The question here is at which biaxial strain in the (0001) plane the minimum direct gap of BaTiO3 (R3m) reaches 4.80 eV, within 0.02 eV. We answer it with GLLB-SC calculations in GPAW. We took the structures as relaxed with PBEsol and did not relax them again. Only the settings -1, 0, +1 and +2 % can be computed, and the search is restricted to these values.

At 0 %, the first calculation gives 4.62 eV.

This is too low, and one run does not tell us which way to go, so a second run is made at -1 %. It gives 4.46 eV.

Drawing a straight line through the last two results, we expect the target at about +1.1 %. The nearest setting we can use is +1 %, and it gives 4.72 eV.

Following a straight line through the last two runs leads to roughly +1.6 %. The closest available setting, +2 %, yields 4.80 eV.

This meets the target of 4.80 eV within the tolerance, so no further runs are needed.